At which pressure does the change in volume per atom of Sr2NiIrO6 (I4/m) come to -5.36 %, within 0.30 %? This is determined below with MACE-MPA-0 in MACE 0.3.16. The settings considered here are restricted to 4, 8, 12 and 16 GPa.

Starting at 16 GPa, the calculation gives -9.25 %. The first calculation used the setting at one end of the range and gave a value below the target. The search was accordingly restricted to the remaining side, where 8 GPa yielded -5.22 %. The result is therefore sufficiently close to the target of -5.36 %, and no further runs were needed. By interpolation between the runs, the target of exactly -5.36 % is placed at about 8.28 GPa.